Among 9 crystals that contain iron, we look for one with a net spin moment per atom of 1.60 μB, within 0.06 μB. The net spin moment per atom is calculated with PBEsol using Quantum ESPRESSO 7.5, for one candidate after another. The table below lists the mean nearest-neighbour distance of each candidate, taken from earlier calculations.

| candidate | structure | mean nearest-neighbour distance (Å) |
|---|---|---|
| Fe3Co3Pb2C2 | Pmmm | 2.09 |
| MgFeO2 | P4/mmm | 1.98 |
| Fe3N | P-6m2 | 2.05 |
| MnFe5Co2NiPt | Pm | 2.43 |
| ZnFe2S4 | spinel | 2.26 |
| FeNi3 | R-3m | 2.46 |
| Sr3MgFe2O6 | P4/mmm | 2.11 |
| FeCo | Cmme | 2.41 |
| MnFe3 | Cmmm | 2.40 |

For crystals that contain iron, a larger mean nearest-neighbour distance has mostly gone together with a larger net spin moment per atom in earlier results. We use this to decide which candidate to try.

First we calculate MnFe5Co2NiPt and obtain 1.99 μB. Too high. ZnFe2S4, with a smaller mean nearest-neighbour distance of 2.26 Å, comes next. It yields 0.29 μB. A straight line through the last two results puts the target at a mean nearest-neighbour distance of about 2.39 Å. Of the remaining candidates, MnFe3 comes nearest, with 2.40 Å, and gives 1.80 μB. After three runs, it is worth taking stock. The rule behind the search, together with the values computed so far, places the wanted mean nearest-neighbour distance between 2.26 Å and 2.40 Å. None of the candidates left to try has a value in that interval, so the search stops at this point. Of the crystals computed, MnFe3 came closest, at 1.80 μB.